The question is at which share of Ga replaced by Al the lattice parameter a of GaInN2 (Cm) reaches 12.4167 Å, within 0.0090 Å. Calculations with PBE in VASP 6.6.1 answer it. Calculations can be performed at 0, 33.3, 66.7 and 100 % and at no other setting.

The search starts at 33.3 %. The result is 12.5264 Å. This value is too high. One run does not show which way to go. A second run is therefore made at 66.7 %. It gives 12.4703 Å. A linear estimate from the last two runs gives about 99 %. The closest setting available is 100 %. The run there gives 12.4154 Å. This value is within the tolerance around the target of 12.4167 Å. The search is complete after three runs.